Candidates with a given electron affinity from films that contain gallium

The target is an electron affinity of 3.616 eV, with a tolerance of 0.040 eV, among 12 films that contain gallium. Each candidate is calculated in turn with HSE06@PBE in GPAW. The geometries come from an earlier relaxation with PBE.

Listed below is the band gap of the candidates, as found in earlier calculations.

<table>
<tr><th>candidate</th><th>crystal structure</th><th>film</th><th>band gap (eV)</th></tr>
<tr><td>Ga2AsP(100)</td><td>C2/m</td><td>6.6 Å</td><td>2.18</td></tr>
<tr><td>GaBiO3(001)</td><td>C2/m</td><td>6.9 Å</td><td>3.72</td></tr>
<tr><td>Al4GaAs5(100)</td><td>Imm2</td><td>4.1 Å</td><td>2.57</td></tr>
<tr><td>GaN(10-10)</td><td>wurtzite</td><td>13.9 Å</td><td>2.66</td></tr>
<tr><td>GaAlSb2(11-20)</td><td>R3m</td><td>4.4 Å</td><td>1.72</td></tr>
<tr><td>Al5GaAs6(10-10)</td><td>P31m</td><td>12.1 Å</td><td>1.97</td></tr>
<tr><td>AlGaSbAs(010)</td><td>Cm</td><td>6.3 Å</td><td>1.16</td></tr>
<tr><td>Al4GaP5(100)</td><td>I-4</td><td>8.7 Å</td><td>1.31</td></tr>
<tr><td>AlGa2InP4(010)</td><td>Cm</td><td>4.0 Å</td><td>2.78</td></tr>
<tr><td>GaAlP2(11-20)</td><td>R3m</td><td>11.7 Å</td><td>1.92</td></tr>
<tr><td>AlGaS3(100)</td><td>C2/m</td><td>15.1 Å</td><td>2.58</td></tr>
<tr><td>GaBP2(11-20)</td><td>P3m1</td><td>7.1 Å</td><td>1.66</td></tr>
</table>

Guided by earlier results for films that contain gallium, the search assumes that a larger band gap mostly means a smaller electron affinity.

A first calculation for GaBiO3(001) yields an electron affinity of 2.828 eV. Too low. The search turns to Al4GaAs5(100), whose band gap of 2.57 eV is smaller, and finds 3.423 eV. The last two results, joined by a straight line, point to a band gap near 2.20 eV. Next is Ga2AsP(100), whose band gap of 2.18 eV is the closest remaining. The result is 3.640 eV. Here the search is complete. This is the crystal that matches 3.616 eV.